Searching crystals that contain aluminium for a target formation energy

We look for a crystal with a formation energy of -1.2105 eV/atom, allowing 0.1000 eV/atom, among 12 crystals that contain aluminium. One candidate at a time is calculated with r2SCAN in VASP.

The following table collects the mean nearest-neighbour distance of the candidates from earlier calculations.

| candidate | structure | mean nearest-neighbour distance (Å) |
|---|---|---|
| La2LuAlO6 | C2/m | 2.0385 |
| Al6Cu5Ir | Pmmm | 2.5534 |
| LaMgAlO4 | Aem2 | 1.9003 |
| AlSbAs2 | P-4m2 | 2.5509 |
| Mg2AlCuTe4 | I-42m | 2.6663 |
| AlIn3Sb3P | P3m1 | 2.6777 |
| Al8Co | I4/mmm | 2.6593 |
| ZrAl2 | P6/mmm | 2.6959 |
| AlNi | P2_13 | 2.3890 |
| Zr2AlRh4Bi | R-3m | 2.6435 |
| CaZrAl8 | C2/m | 2.7266 |
| Ti2TaAl6 | C222 | 2.7073 |

Within crystals that contain aluminium, the formation energy has mostly been higher where the mean nearest-neighbour distance is larger, according to earlier results. This rule, limited to crystals that contain aluminium, steers the choice of candidates. We begin with AlSbAs2. Its formation energy comes out as -0.0070 eV/atom. The value is too high. A smaller mean nearest-neighbour distance should help, so AlNi (2.3890 Å) is next. Its result is -0.6570 eV/atom. Since the result lies above the target, we turn to a crystal with a smaller mean nearest-neighbour distance. This is La2LuAlO6, at 2.0385 Å, and it gives -3.7028 eV/atom. No crystal was found. Taken together, the computed values and the search rule indicate that the wanted mean nearest-neighbour distance lies between 2.0385 Å and 2.3890 Å. None of the candidates not yet computed falls there. Of the crystals computed, AlNi came closest, with -0.6570 eV/atom.